Selecting from crystals that contain phosphorus by longitudinal speed of sound

Which of 10 crystals that contain phosphorus has a longitudinal speed of sound of 3.901 km/s, within 0.100 km/s? The longitudinal speed of sound is calculated with PET-OMAD-S in UPET, one candidate at a time. The volume per atom of the candidates, taken from earlier calculations, is listed below.

| candidate | structure | volume per atom (Å³) |
|---|---|---|
| Nb2AsP | Pmm2 | 16.40 |
| AlTlAsP | P3m1 | 24.82 |
| GaAlP2 | P3m1 | 20.30 |
| Na2LiInP2 | P-4m2 | 20.32 |
| In4SbAs2P | I-42m | 28.92 |
| BaSrFe4P4 | Cmmm | 16.59 |
| In6Sb3As2P | P31m | 30.82 |
| Al3Ga2AsP4 | R3m | 20.80 |
| CdHgP4 | F222 | 21.84 |
| AlGaAsP | I2_12_12_1 | 21.50 |

In earlier results for crystals that contain phosphorus, volume per atom and longitudinal speed of sound mostly move in opposite directions, a larger volume per atom coming with lower values of longitudinal speed of sound. The next candidate is chosen accordingly.

Calculated first, GaAlP2 gives 6.481 km/s.

This is above the target. A candidate with a larger volume per atom should help, and In6Sb3As2P has one, at 30.82 Å³. Its result is 3.650 km/s.

A straight line through the last two results puts the target at a volume per atom of about 29.89 Å³. Of the crystals left, In4SbAs2P comes nearest (28.92 Å³), and it gives 3.991 km/s.

Being close enough to 3.901 km/s, this crystal ends the search.